Target: a maximum zone-centre phonon frequency without LO shift of 252.08 cm⁻¹, tolerance 7.00 cm⁻¹, among 13 crystals that contain nickel. The calculations use MACE-MPA-0 in MACE and treat one candidate at a time.

Already known for each candidate is the mean atomic mass, listed here:

```
candidate     structure  mean atomic mass (u)
NiPtRu2            C2/m                113.98
Al5Ni2             R-3m                 36.04
CoNiF4             Cmmm                 32.27
NiRuSi4            R-3m                 45.35
Ni3PdGe4             Pm                 71.63
FeNi2Pt            Imma                 92.08
NiHg          CsCl type                129.64
NiRu2            I4/mmm                 86.94
NiReGe     half-Heusler                105.84
Al5Ni            P4/mmm                 32.27
NiSi2          fluorite                 38.29
CoNi2Ru            P3m1                 69.35
V13Ni3           P4/mmm                 52.40
```

Earlier results for crystals that contain nickel show a trend: as the mean atomic mass grows, the maximum zone-centre phonon frequency without LO shift mostly falls. This trend steers the choice of the next candidate.

The search begins with NiReGe, whose maximum zone-centre phonon frequency without LO shift is 193.82 cm⁻¹. Since the value is too low, we choose NiRu2, whose mean atomic mass is lower at 86.94 u. Its result is 216.11 cm⁻¹. A linear estimate points to a mean atomic mass of roughly 56.44 u. The closest remaining candidate is V13Ni3, with 52.40 u. It yields 268.92 cm⁻¹. By a straight line through the last two results, the target lies near a mean atomic mass of 63.41 u. Closest among those left is CoNi2Ru with 69.35 u, and it gives 252.61 cm⁻¹. That is within the tolerance, so this crystal is the one sought. The search stops here.